### Finding the biaxial strain in the (0001) plane that gives AlGa2PN2 (P3m1) a chosen strain normal to the plane

At which biaxial strain in the (0001) plane does the strain normal to the plane of AlGa2PN2 (P3m1) come to -0.8 %, within 0.1 %? Calculations with PET-MAD-S 1.6 in UPET 0.3.1 answer this. Runs are available only at the following settings: -1.5, -0.75, +0.75 and +1.5 %.

The first calculation is done at -0.75 % and comes out at 0.5 %. At this point the value is too high. We know that a crystal that is stretched in a plane usually gets thinner across it. Following that, the next choice is +1.5 %, and the result is -1.0 %.

The target sits between what -0.75 % and +1.5 % give, so the run at +0.75 % comes next and yields -0.5 %. Here the search runs out of settings. The result for +0.75 % and the result for +1.5 % sit on either side of -0.8 %, but neither is within the tolerance. Of the two, +1.5 % comes closest with -1.0 %. Joining the two results with a straight line reaches -0.8 % near +1.20 %.